## Target Fermi velocity of VMoC2 (P4/mmm): determination of the biaxial strain in the (110) plane

Calculations with PBE in VASP 6.6.1 determine the biaxial strain in the (110) plane at which the Fermi velocity of VMoC2 (P4/mmm) comes to 4.967 ×10⁵ m/s, within 0.010 ×10⁵ m/s. Settings other than 0, +0.75, +1.5 and +2.25 % are not available.

The search begins at 0 %, giving 5.240 ×10⁵ m/s.

With the first run at an extreme setting giving too high a value, the search can continue on one side only. It continues with +1.5 %, which gives 5.057 ×10⁵ m/s.

The last two runs, joined by a straight line, reach the target at about +2.24 %. The run at +2.25 %, the nearest setting, yields 4.968 ×10⁵ m/s.

This meets the target within the tolerance, and no further runs are needed.